The target is a density of 5.2 g/cm³ for Sn3N4 (P6_3/m), within 0.1 g/cm³. To find the share of Sn replaced by Ge that gives it, runs with PET-OMat-S+D3(BJ) in UPET 0.3.1 were made. For this search, the permitted settings are 0, 33.3, 66.7, 83.3 and 100 % and no others.

With the first setting, 66.7 %, the value is 5.5 g/cm³.

The result exceeds the target. To find which way to move, a second run is made at 83.3 %, with 5.4 g/cm³.

The last step went the right way but not far enough, so the next run is at 100 %, further on. It gives 5.2 g/cm³.

With this, the search is complete after three runs.